To find which of 12 crystals of space group C2/m reaches a Debye temperature of 485 K within 20 K, candidates are calculated in turn with PBE in the unnamed plane-wave code.

The mean atomic mass of each candidate is known beforehand and appears in the table below.

```
candidate   mean atomic mass (u)
Y2O3                        45.2
Na2LiBi3S6                  72.7
TiAl6Mo                     38.2
ZnWO3                       59.4
BaCa5                       56.3
NaNiO2                      28.4
MgGeO3                      29.0
Sc6AlN7                     28.2
HfSnO4                      60.2
TiNbMo2                     83.2
Sc4GaN5                     32.0
InAg7O4                     77.8
```

Among crystals of space group C2/m, a higher mean atomic mass has mostly gone together with a lower Debye temperature in earlier results, and the search uses this as a guide. We begin with Sc6AlN7, for which the calculation gives 884 K. Since the last result is too high, HfSnO4 is chosen next for its higher mean atomic mass of 60.2 u. The calculation gives 356 K. A straight line through the last two results puts the target at a mean atomic mass of about 52.4 u. Of the candidates left, BaCa5 (56.3 u) comes nearest, and it gave 175 K. The calculation for BaCa5 did not follow the rule of thumb, as its result lies further from the target. The mean atomic mass is thus only a rough guide, and the search proceeds. To raise the value toward the target, we move to a lower mean atomic mass with MgGeO3, whose mean atomic mass is 29.0 u. Its result is 584 K. A straight line through the last two results puts the target at a mean atomic mass of about 35.6 u. Of the crystals left, TiAl6Mo comes nearest (38.2 u), and it gives 640 K. Against the rule of thumb, TiAl6Mo gave a value further from the target. The mean atomic mass alone does not decide the outcome, and the search goes on. To bring the value down toward the target, we move to a higher mean atomic mass with Y2O3, whose mean atomic mass is 45.2 u. Its result is 473 K. This is the crystal the search was looking for, so no further candidates need to be checked.